We search 10 crystals that contain tin for an elastic constant C33 of 55.6 GPa, allowing 7.0 GPa. The elastic constant C33 of each candidate is computed separately with PET-OMat-S in UPET.

For each candidate, the mean nearest-neighbour distance is known from earlier calculations and is shown below.

```
candidate,mean nearest-neighbour distance (Å)
InAu2PdSn (P3m1),2.7749
Cs2CdSnI6 (P4/m),3.2460
InAgAu2Sn (P3m1),2.8127
CoSnN2 (P3m1),2.0140
Sn2TeSe (R-3m),3.0966
Sn3N4 (P6_3/m),2.0505
Ge3Sn2Pb2C (R3m),2.5458
HoRu2Sn2 (I4/mmm),2.7616
SiSn2 (P3m1),2.6661
Mn3Ir3Sn2 (P4mm),2.6820
```

Among crystals that contain tin, a larger mean nearest-neighbour distance has mostly gone with a lower elastic constant C33 in earlier results, and the search uses this as a guide. The first result, for Mn3Ir3Sn2, is 191.8 GPa. Since the value is above the target, we turn to Cs2CdSnI6, with a larger mean nearest-neighbour distance of 3.2460 Å. It returns 24.9 GPa. A straight line through the last two results puts the target at a mean nearest-neighbour distance of about 3.1423 Å. Of the remaining candidates, Sn2TeSe comes nearest (3.0966 Å), and it gives 51.0 GPa. This is within the tolerance, so this crystal is the one sought.